Calculations with PBEsol in Quantum ESPRESSO are used to find the strain along [110] under uniaxial stress that gives BeTe (zinc blende) a transverse strain of -0.500 %, with a tolerance of 0.050 %. Runs are available at -2.4, -1.2, +1.2 and +2.4 % and at no intermediate or further settings.

At -1.2 %, the first calculation gives 0.253 %. The result so far is too high. Since a crystal that is stretched in one direction usually shrinks across it, the next run used +2.4 %, which gave -0.516 %. This is within the tolerance, so the search ends after two runs.